### Tuning the band gap of LiH2ClO (Cmcm) by share of Cl replaced by Br

We search for the share of Cl replaced by Br that brings the band gap of LiH2ClO (Cmcm) to 5.877 eV within 0.030 eV, using HSE06@PBE in GPAW 26.7.0. Before these calculations, we relax the crystal structures with PBEsol. Runs are available at 0, 25, 50, 75 and 100 % and at no other setting.

We start at 50 % and obtain 6.418 eV. The value lies above the target. With only one run, the direction is unclear, so a second run at 100 % follows and gives 5.815 eV.

Since the results at 50 % and 100 % bracket the target, the next run uses 75 %, which lies between them, and yields 5.888 eV. The result lies within the tolerance, which ends the search after three runs.